We sought the strain along [111] under uniaxial stress at which the volume per atom of Pd3Sn (Cu3Au type) reaches 15.701 Å³, within 0.006 Å³, using PBEsol calculations in GPAW 26.7.0. Runs are available at -0.5, 0, +0.5 and +1 % and at no other settings.

At 0 %, the calculated value is 15.713 Å³.

Given that stretching a crystal usually gives it more volume, and that the value found so far is too high, the search continues at -0.5 %. The result there is 15.682 Å³.

Neither -0.5 % nor 0 %, which are neighbours among the available settings, gives a result within the tolerance, although the target of 15.701 Å³ lies between the two. The closer is 0 %, at 15.713 Å³. A straight-line estimate between the two results places the target at approximately -0.19 %.